# Adjusting biaxial strain in the (001) plane to reach a target band gap in SnSiO4 (Pmn2_1)

The aim is to find the biaxial strain in the (001) plane at which the band gap of SnSiO4 (Pmn2_1) reaches 1.556 eV, within 0.030 eV, using PBE calculations in VASP 6.6.1. For now, the runs are limited to the settings -2.4, -1.2, 0, +1.2 and +2.4 %.

Starting at +2.4 %, the calculation gives 1.420 eV. Too low at the extreme setting means the remaining settings are all on one side. The next run uses +1.2 % and returns 1.568 eV. Here the result falls within the tolerance around the target 1.556 eV, and the search ends. By interpolation, the value would be exactly 1.556 eV at about +1.30 %.